Search over biaxial strain in the (0001) plane for a target in-plane stress in Sc3GaO6 (R3)

We asked at which biaxial strain in the (0001) plane the in-plane stress of Sc3GaO6 (R3) reaches 3.178 GPa, to within 0.800 GPa, and answered this with PBEsol calculations in Quantum ESPRESSO. Runs could be performed only at -2, -1, +1 and +2 %.

A first run at -1 % gives -3.862 GPa.

Our value is too low. We know that more stretching needs more tensile stress, so the next setting to try is +1 %, and it yields 3.705 GPa.

This value is close enough to the target of 3.178 GPa, and no further runs are needed.